In search of the right strain along [100] under uniaxial stress: the volume per atom of CaCoO2 (P4/mmm)

Using PET-OMat-S in UPET, I looked for the strain along [100] under uniaxial stress at which the volume per atom of CaCoO2 (P4/mmm) equals 12.315 Å³ to within 0.007 Å³. Only the following settings could be computed: -2, -1, 0, +1 and +2 %.

I started at +2 % and got 12.423 Å³. So far the value was too high. It is well established that stretching a crystal usually gives it more volume, so the next setting to try was 0 %, and it gave 12.342 Å³. A straight line through the last two runs reaches the target at about -0.7 %. The nearest setting available is -1 %, and it gives 12.317 Å³. That is close enough to the target of 12.315 Å³, so the search ends after three runs.